## Biaxial strain in the (10-10) plane required for a chosen density in ZrTiN2 (P-6m2)

At what biaxial strain in the (10-10) plane does the density of ZrTiN2 (P-6m2) reach 6.31 g/cm³, within 0.02 g/cm³? We answer this with PET-OMat-S calculations in UPET 0.3.1. Only 0, +1, +2 and +3 % can be used as settings for the runs.

Starting at 0 %, we obtain 6.36 g/cm³. The value so far is too high. Since stretching a crystal usually lowers its density, the next run uses +1 %, which gives 6.27 g/cm³. 6.31 g/cm³ falls between the results for 0 % and +1 %, two adjacent settings, but neither result is within the tolerance, so no setting qualifies. The best is +1 %, with 6.27 g/cm³. A straight line between them meets the target at roughly +0.6 %.